For NbN (NiAs type), the share of Nb replaced by Ta giving a lattice parameter a of 2.9449 Å within 0.0005 Å is located with HSE06 calculations in the unnamed code. The settings available for runs are limited to 0, 12.5, 62.5, 87.5 and 100 %.

At 100 %, a value of 2.9403 Å is obtained. The opening run at the outermost setting gave too low a value. The search was accordingly continued on the only side left, with 87.5 %, for which 2.9419 Å was obtained. A linear estimate from the last two runs puts the target near 64 %. At 62.5 %, the closest setting available, 2.9446 Å is obtained. With this, 2.9449 Å is matched within the tolerance after three runs, and the search is closed.